We are looking for a crystal among 10 crystals of four elements whose effective hole mass is 2.35 mₑ, give or take 0.02 mₑ. Each candidate is calculated separately with r2SCAN in the unnamed code. Earlier calculations give the band gap for each of the candidates, as listed below.

```
candidate	structure	band gap (eV)
NbGaPb2O6	Amm2	2.6
AlIn5As2P4	Cm	1.1
Ga2Cu2Se3S	C2	0.7
ZrHfTi2O8	Cmm2	2.7
Mg2GeSnAs4	I-4	1.1
Al4GaAsP4	R3m	1.7
Mg5HgSe2S4	Cm	2.1
Zn2GaAgS4	I-42m	2.0
MgSnAsP	I2_12_12_1	1.4
LaSc3InN5	Imm2	0.5
```

We can use a trend from earlier results here. For crystals of four elements, those with a larger band gap mostly also have a larger effective hole mass.

1. The first candidate is AlIn5As2P4, and its effective hole mass comes out as 0.18 mₑ.
2. The value is below the target, so we go to a larger band gap. ZrHfTi2O8, with 2.7 eV, gives 2.35 mₑ.

Its value is close enough to 2.35 mₑ, which makes it the crystal we wanted. The search took two runs.